Finding the pressure that gives InAgPBr (P2/m) the wanted lattice parameter b

We look for the pressure that gives InAgPBr (P2/m) a lattice parameter b of 3.854 Å, within 0.007 Å, using PET-OMAD-S calculations in UPET. Runs can only be set up at the following settings: 0, 1.5, 3 and 6 GPa.

A first calculation at 6 GPa yields 3.751 Å.

So far the result is too low, and it is known that pressure usually shortens the lattice parameters. The search therefore continues with 3 GPa and obtains 3.804 Å.

From a linear estimate based on the last two runs, the target lies near 0.2 GPa. The closest setting we can use is 0 GPa, giving 3.868 Å.

With the target between the values at 0 GPa and 3 GPa, a run at 1.5 GPa, which lies between them, gives 3.833 Å.

In the end, neither 0 GPa nor 1.5 GPa gives a result within the tolerance, although 3.854 Å lies between their results and the two settings are neighbours. The closer one is 0 GPa, at 3.868 Å. A straight line through both results hits the target near 0.6 GPa.

For reference, here are the runs just described, listed in the order in which they were done.

| pressure (GPa) | b (Å) |
|---|---|
| 6 | 3.751 |
| 3 | 3.804 |
| 0 | 3.868 |
| 1.5 | 3.833 |